**Dependence of the volume per atom of Al10WMo (P312) on the pressure**

This section determines the pressure that brings the volume per atom of Al10WMo (P312) to 14.22 Å³, to within 0.07 Å³, using PET-OMat-S as implemented in UPET 0.3.1. Calculations are available only at the settings 0, 4, 8, 12 and 16 GPa.

A first calculation at 0 GPa gives a value of 15.38 Å³.

The value so far is too high. Since pressure lowers the volume per atom, the next run used 8 GPa, which gave 14.65 Å³.

From the last two runs, a linear estimate puts the target at roughly 12.7 GPa. At 12 GPa, the nearest setting available, the result is 14.25 Å³.

The result at 12 GPa, 14.25 Å³, agrees with 14.22 Å³ within the tolerance, and the search stops after three runs.